Crystals of space group Pmm2 selected by volume per atom

This section identifies which of 10 crystals of space group Pmm2 has a volume per atom of 15.971 Å³, within 0.500 Å³. The volume per atom is calculated for one candidate at a time with optB88-vdW in CP2K 2026.2. The table below lists the candidates together with their known mean atomic mass.

```
candidate   mean atomic mass (u)
Si2GeC                     35.20
AlB3Sb2N2                  41.37
GaIn3As3P                  83.74
TaW2MoTe8                 138.78
GeSnPbC                   102.64
Zr2BrN2Cl                  54.30
AlB7Sb8                    67.30
TaNbWMoSe8                 98.78
AlGaSbAs                   73.35
TiWMo2S8                   56.67
```

In earlier work on crystals of space group Pmm2, crystals with a higher mean atomic mass were mostly found to have a larger volume per atom. The search uses this tendency to select candidates.

Calculated first, TaW2MoTe8 has a volume per atom of 27.644 Å³.

A result above the target calls for a crystal with a lower mean atomic mass. The next candidate, Zr2BrN2Cl (54.30 u), gives 20.718 Å³.

As the result exceeds the target, the next candidate has a lower mean atomic mass. This is Si2GeC, at 35.20 u, which gives 15.977 Å³.

This crystal is therefore the one sought, and the search ends.